Screening crystals of space group I4/mmm that contain oxygen by their refractive index at 589 nm with excitons

Here 9 crystals of space group I4/mmm that contain oxygen are checked one at a time for a refractive index at 589 nm with excitons of 1.84, to within 0.01, using HSE06+BSE in VASP 6.6.1. Relaxation of the structures was done separately, with r2SCAN. The candidates and their known mean atomic mass are as follows.

\begin{tabular}{lr}
\hline
candidate & mean atomic mass (u) \\
\hline
BaO2 & 56.4 \\
Ba2HfO4 & 73.9 \\
Mg6CdO7 & 26.4 \\
Mg6ZnO7 & 23.1 \\
Ba2ZrO4 & 61.4 \\
Sr2SiO4 & 38.2 \\
Ba2GeO4 & 58.8 \\
Mg4ZnO5 & 24.3 \\
Ca2SiO4 & 24.6 \\
\hline
\end{tabular}

Among crystals of space group I4/mmm that contain oxygen, a higher mean atomic mass has mostly gone with a higher refractive index at 589 nm with excitons in earlier results. That guides the choice here.

For Mg6ZnO7, the first candidate, the calculation gives 1.79. That is below the target. A crystal with a higher mean atomic mass should help, so Mg6CdO7 (26.4 u) is next, giving 1.85. This is the one. No further candidates are needed.